# Which pressure gives La2YTi3O9 (P-3m1) the right lattice parameter c

Here we're looking for the pressure that gives La2YTi3O9 (P-3m1) a lattice parameter c of 6.794 Å, within 0.005 Å. The calculations are done with PET-OMat-S in UPET. We can only run it at 0, 2, 4, 6 and 8 GPa, so those are the settings to pick from.

The first run, at 0 GPa, gives 6.820 Å. The value so far is too high, and we know that pressure usually shortens the lattice parameters. That points us to 2 GPa, which gives 6.793 Å. That lands inside the tolerance around the target of 6.794 Å, so we stop. Interpolated between the runs, the setting for exactly 6.794 Å would be around 1.93 GPa.